### The strain along [100] under uniaxial stress at which GaAlAs2 (P-4m2) reaches the wanted density

To find the strain along [100] under uniaxial stress that gives GaAlAs2 (P-4m2) a density of 4.55 g/cm³ (within 0.01 g/cm³), I ran tblite with GFN1-xTB at several settings. The calculations can only be done at -3, -1.5, 0, +1.5 and +3 %, so those are the values to pick from.

The starting point was -1.5 %, which gave 4.52 g/cm³.

So far the value is too low. Since stretching a crystal usually lowers its density, the next setting should be -3 %. It gives 4.55 g/cm³.

This lies within the tolerance of the target. The search took two runs.